Among 11 crystals of space group R-3m, a crystal with a band gap of 1.03 eV, within 0.20 eV, is sought. The candidates are calculated individually with HSE06 in VASP. All calculations start from geometries previously relaxed with PBE. The mean atomic mass of each candidate is already known and is listed below.

```
candidate	mean atomic mass (u)
BaNb2Bi2O11	57.32
Hf3PtS8	82.25
MgZnO2	30.42
LaCuO2	58.61
Li7Ag2N3	25.53
Cs2Sc2SO3	54.47
HgSnSe2	119.31
CuScO2	35.12
MgZrN2	35.89
Zr3PtS8	60.44
Hg2SeS	128.05
```

For crystals of space group R-3m, previous results indicate that the band gap is mostly smaller where the mean atomic mass is higher. The choice of candidates is guided accordingly. The first result, for Cs2Sc2SO3, is 4.05 eV. The last value being too high, Hg2SeS follows, with a higher mean atomic mass of 128.05 u. It returns 0.00 eV. Drawing a straight line through the last two points gives a mean atomic mass of approximately 109.34 u. Among the candidates not yet calculated, HgSnSe2 (119.31 u) is nearest, and it gives 0.00 eV. The last value being too low, Hf3PtS8 follows, with a lower mean atomic mass of 82.25 u. It returns 1.29 eV. The search is concluded without success. On the evidence so far, and following the rule that directed the search, a mean atomic mass between 82.25 u and 119.31 u would be required. No candidate yet untried lies in that interval. The result nearest to it was 1.29 eV, obtained for Hf3PtS8.